**Screening crystals of space group P3m1 for a target effective hole mass**

We are looking for a crystal with an effective hole mass of 0.50 mₑ, give or take 0.08 mₑ, among 9 crystals of space group P3m1. Each candidate is calculated in turn with revTPSS, using VASP. The crystal structures had been relaxed beforehand with r2SCAN. Earlier calculations give the following values of minimum direct gap for the candidates.

```
candidate    minimum direct gap (eV)
ZnPb2Te2Se                      1.03
ZrSiC2                          0.32
TiSi2GeO8                       4.74
Cd4Pb2Se3S3                     1.46
HfSiC2                          0.85
Mg2Cd4Se3S3                     1.29
Zn2Cd4Se3S3                     0.92
Si2GePbO8                       1.56
WSi2GeO8                        2.60
```

Among crystals of space group P3m1, a larger minimum direct gap has mostly gone with a larger effective hole mass in earlier results. The search uses this as a guide. We begin with Zn2Cd4Se3S3. Its effective hole mass is calculated as 0.33 mₑ. Below target, hence a candidate with a larger minimum direct gap: Mg2Cd4Se3S3, with 1.29 eV, giving 0.45 mₑ. That is the one. Two runs in all.